This search varies the biaxial strain in the (0001) plane for Al2O3 (R-3c) until its strain normal to the plane comes within 0.1 % of 0.5 %. Each run uses PBE in VASP. Runs are possible only at -2, -1, +1 and +2 %.

A run at −2 % opens the search with 1.0 %.

The current result is too high. It is known that a crystal that is stretched in a plane usually gets thinner across it. This points to −1 %, which gives 0.5 %.

This lies within the tolerance, so the search ends after two runs.